Among 10 crystals that contain oxygen, one was sought with a volume per atom of 9.0 Å³, within 0.3 Å³. The r2SCAN+D3(BJ) calculations, run in VASP, took one candidate at a time.

The known mean atomic mass of the candidates is shown in the following table.

| candidate | mean atomic mass (u) |
|---|---|
| CsLaGe2O6 (P4/mmm) | 51.31 |
| CuPbH12N2O6 (P-1) | 18.49 |
| CaO (rock salt) | 28.04 |
| CaSnO3 (cubic perovskite) | 41.36 |
| LiNbSe2O7 (Cmcm) | 33.62 |
| CdSnO2 (P2_1/m) | 65.78 |
| SrHg2SnO5 (P3m1) | 76.39 |
| Zn2SeO (P-4m2) | 56.43 |
| Al2O3 (R-3) | 20.39 |
| MgO (wurtzite) | 20.15 |

Previous calculations on crystals that contain oxygen had shown a tendency for the volume per atom to be larger when the mean atomic mass was higher. That tendency guided which candidate came next.

First came CaO, and its volume per atom turned out to be 13.7 Å³. That was too high, so the next candidate had a lower mean atomic mass: CuPbH12N2O6, with 18.49 u. It gave 7.8 Å³. Fitting a straight line to the two latest results gave a mean atomic mass of about 20.43 u. The nearest remaining candidate, Al2O3 with 20.39 u, yielded 8.8 Å³. This was the crystal in question, since its value lay within the tolerance of the target.